Target: an effective hole mass of 1.315 mₑ, within 0.070 mₑ. Candidates: 10 crystals that contain calcium. Each is calculated in turn with PBEsol in VASP.

The band gap of each candidate is known from earlier calculations. The table lists them.

<table>
<tr><th>candidate</th><th>band gap (eV)</th></tr>
<tr><td>CaTi2PbO6 (Imm2)</td><td>1.8</td></tr>
<tr><td>CaZnC2O6 (R-3)</td><td>4.0</td></tr>
<tr><td>Ca2PF (P-3m1)</td><td>0.4</td></tr>
<tr><td>CaBiAsO6 (P312)</td><td>1.6</td></tr>
<tr><td>SrCaO4 (C2/m)</td><td>2.9</td></tr>
<tr><td>SrCa4S5 (R-3m)</td><td>2.2</td></tr>
<tr><td>Ca6Sb2AsN (Fm-3m)</td><td>0.5</td></tr>
<tr><td>CaLiP (P-62m)</td><td>1.3</td></tr>
<tr><td>CaS (P6_3/mmc)</td><td>2.6</td></tr>
<tr><td>Na2CaYCuS4 (P-42m)</td><td>1.5</td></tr>
</table>

Earlier results for crystals that contain calcium show that a larger band gap mostly goes with a larger effective hole mass. This guides the choice.

Starting with SrCa4S5 gives an effective hole mass of 0.477 mₑ. The result is below the target. SrCaO4 has a larger band gap (2.9 eV) and is tried next. It gives 1.275 mₑ. This crystal meets the target. Done.